For NbBiO4 (Cmmm), we search for the pressure that gives a change in volume per atom of −6.986 %, with a tolerance of 0.300 %. The calculations use PBEsol in VASP 6.6.1. The available settings are 4, 8, 12 and 16 GPa. Nothing in between can be computed.

We start at 8 GPa and get −4.398 %.

Since the value is too high and one run gives no direction, we try 4 GPa next, which gives −2.347 %.

Fitting a straight line to the last two points gives about 13.0 GPa. The closest setting we can use is 12 GPa, with a result of −6.226 %.

Since the last step went the right way without reaching the target, we try 16 GPa, further on, which gives −7.880 %.

The search ends without a match. The results for 12 GPa and 16 GPa, which sit next to each other, bracket the target of −6.986 %, yet both miss it by more than the tolerance. 12 GPa is closer, at −6.226 %, and a linear estimate puts the target at about 13.8 GPa.